## Maximum zone-centre phonon frequency without LO shift of GeO2 (rutile) versus biaxial strain in the (001) plane: search for a target value

We search for the biaxial strain in the (001) plane that brings the maximum zone-centre phonon frequency without LO shift of GeO2 (rutile) to 838.88 cm⁻¹, within 2.00 cm⁻¹, using r2SCAN calculations in the unnamed code. Only the settings 0, +0.8, +1.6 and +2.4 % are accessible to the calculations.

The run at 0 % comes first and gives 855.06 cm⁻¹. With the value of the first run too high at the extreme setting, the search can proceed in one direction only. It continues with +1.6 %, giving 825.53 cm⁻¹. A straight line through the last two runs reaches the target at about +0.88 %. The nearest available setting, +0.8 %, gives 840.01 cm⁻¹. This is within tolerance of the target, 838.88 cm⁻¹, and the search ends after three runs.

All runs described above, in the order performed:

```
strain (%)  max. phonon at Γ, no LO shift (cm⁻¹)
0                                         855.06
1.6                                       825.53
0.8                                       840.01
```